**Screening crystals of three elements for a wanted band gap**

This search covers 16 crystals of three elements and looks for a band gap of 1.366 eV within 0.300 eV, using GLLB-SC as implemented in GPAW 26.7.0 for one candidate after another. Before these calculations, all structures had been relaxed with PBEsol. The candidates and their known mean atomic mass are listed in the table below.

| candidate | mean atomic mass (u) |
|---|---|
| Ge3Te2S (Cm) | 84.19 |
| CdPb5Te6 (C2/m) | 159.50 |
| Be3Te2S (Cc) | 52.38 |
| SrHgO2 (R-3m) | 80.05 |
| GaInO3 (P6_3/mmc) | 46.51 |
| HfTiO4 (Pmma) | 48.39 |
| Ba2ZrO4 (I4/mmm) | 61.41 |
| Sc2InN3 (P3m1) | 41.13 |
| HfSiO4 (I4_1/amd) | 45.10 |
| Cd4Te3S (P-43m) | 108.06 |
| MgZnS2 (P3m1) | 38.45 |
| ScGaN2 (Pmc2_1) | 35.67 |
| ZnCd2Te3 (P3m1) | 112.17 |
| Al2Si2O7 (C2/c) | 20.19 |
| MgRh2O4 (spinel) | 42.02 |
| LiAgCl2 (R-3m) | 46.43 |

For crystals of three elements, earlier results show a band gap that is mostly smaller where the mean atomic mass is higher. We let this guide which candidate to try. For HfTiO4, the first candidate, the band gap is 5.949 eV. That is too high, so next we take a crystal with a higher mean atomic mass: ZnCd2Te3, whose mean atomic mass is 112.17 u. It gives 1.423 eV. This is within the tolerance, so the search ends with this crystal after two runs.